**Screening crystals of space group I-4m2 for a target density**

The search covers 12 crystals of space group I-4m2 for a density of 6.5 g/cm³ ± 0.3 g/cm³. Each candidate is calculated separately with PBEsol in Quantum ESPRESSO.

Known mean atomic mass for all candidates is listed below.

```
candidate  mean atomic mass (u)
ScNbO4                    33.64
AlB2PN2                   17.93
AlGa2As3                  65.20
GaB2PN2                   25.06
Cd3SeS2                   80.05
MgHg2Te3                 134.71
HgTe                     164.09
Ga2InSb2P                 88.13
InB2PN2                   32.57
BaSrSi4                   56.22
RbScH4                    22.41
Zr2Hf2CN2                 82.78
```

Earlier results for crystals of space group I-4m2 show that those with a higher mean atomic mass mostly have a higher density. This guides the choice of the next candidate.

Starting with InB2PN2, the calculated density is 5.1 g/cm³. To raise the value, AlGa2As3 (mean atomic mass 65.20 u, so higher) is tried: 4.8 g/cm³. The result for AlGa2As3 moved away from the target, against the rule of thumb. Mean atomic mass is not the only factor. To raise the value, Ga2InSb2P (mean atomic mass 88.13 u, so higher) is tried: 5.4 g/cm³. A straight-line estimate gives a mean atomic mass of about 130.17 u. Of the remaining candidates, MgHg2Te3 at 134.71 u is nearest. Result: 6.5 g/cm³. This is close enough to 6.5 g/cm³. The crystal sought has been found after four runs.